## Solving for biaxial strain in the (001) plane at a prescribed density of Si3Sn9O16 (C222)

We seek the biaxial strain in the (001) plane that brings the density of Si3Sn9O16 (C222) to 6.10 g/cm³, within 0.03 g/cm³, using r2SCAN calculations in the unnamed code. Restriction: the setting is limited to -3, -1.5, 0, +1.5 and +3 %.

Run 1 (0 %): 5.81 g/cm³. Result so far: too low. Known relation: stretching a crystal usually lowers its density. Next setting accordingly: -1.5 %. Value: 5.95 g/cm³. The linear estimate is about -3.1 %, and the nearest setting available is -3 %. It gives 6.09 g/cm³. The result lies within the tolerance around the target 6.10 g/cm³. The search stops after three runs.